### Which pressure brings Co (hcp) to the wanted volume per atom

To find the pressure at which the volume per atom of Co (hcp) comes to 10.32 Å³ (within 0.02 Å³), I did a series of PBEsol calculations with the unnamed plane-wave code. Runs are possible at -1, 0, 0.3, 1.5, 7.5 and 10 GPa and at no setting in between.

Starting at 0 GPa, the calculation gave 10.38 Å³. With the current value too high, and given that pressure lowers the volume per atom, the sensible next step was 0.3 GPa. It produced 10.36 Å³. Still short of the target after a step the right way, I tried 1.5 GPa, which gave 10.31 Å³. That was close enough, so the search ended after three runs.